**Bi2Te3 (R-3m) and strain along [1-100] under uniaxial stress: a step-by-step search for a wanted volume per atom**

Our question is at what strain along [1-100] under uniaxial stress the volume per atom of Bi2Te3 (R-3m) reaches 33.747 Å³, allowing a tolerance of 0.020 Å³. To answer it, we run calculations with PET-OMat-S+D3(BJ) in UPET. Only -3.6, -2.4, -1.2 and 0 % are available as settings for the runs, and any answer must be chosen from among them.

Our first calculation, at -3.6 %, yields 33.479 Å³.

Since the result so far is too low and since stretching a crystal usually gives it more volume, the sensible next step is -1.2 %. Running it gives 33.735 Å³. That result is close enough to the target, 33.747 Å³, and the search ends after two runs.